Finding the strain along [010] under uniaxial stress at which MgZnSiO4 (Imma) reaches a target band gap

To find the strain along [010] under uniaxial stress that gives MgZnSiO4 (Imma) a band gap of 2.93 eV (within 0.02 eV), I ran a series of PBEsol calculations in VASP. Only the following settings can be run: -2.4, -1.2, 0, +1.2 and +2.4 %.

At 0 % the result is 3.09 eV. This is too high. One run does not show which direction to move in, so the second run is at +2.4 %, giving 2.92 eV.

That falls within the tolerance around the target, which ends the search. Exactly 2.93 eV would lie at about +2.26 %, judging by interpolation between the runs.